The task is to find, among 12 crystals of two elements, one with a c-axis lattice thermal conductivity at 300 K of 32 W/(m K), within 2 W/(m K). Candidates are calculated one after another with PBEsol in GPAW 26.7.0. For each candidate, the Debye temperature is available from earlier calculations:

| candidate | elastic Debye temperature (K) |
|---|---|
| ZnS (wurtzite) | 353.5 |
| SiC3 (P-4m2) | 1452.9 |
| ZnS (P6_3mc) | 355.2 |
| SiSe2 (I-42d) | 218.5 |
| MgS (wurtzite) | 346.2 |
| MgF2 (rutile) | 599.4 |
| GeSe2 (I-42d) | 169.7 |
| ZrO2 (P4_2/nmc) | 527.3 |
| ZnTe (wurtzite) | 223.7 |
| ZnTe (zinc blende) | 225.9 |
| ZnO (wurtzite) | 390.1 |
| ZnSe (wurtzite) | 271.1 |

We can use a trend from earlier results for crystals of two elements: those with a higher Debye temperature mostly show a higher c-axis lattice thermal conductivity at 300 K.

Starting with ZnTe (wurtzite), we obtain 18 W/(m K).

This is too low, so we move to a crystal with a higher Debye temperature: ZnSe, with 271.1 K. It gives 16 W/(m K).

This goes against the rule: ZnSe is further from the target, not closer. The Debye temperature evidently does not decide everything, and the search goes on. Since the result is below the target, the next candidate should have a higher Debye temperature. We choose ZnS (P6_3mc) (355.2 K), which gives 34 W/(m K).

This crystal therefore meets the target of 32 W/(m K), and the search is complete.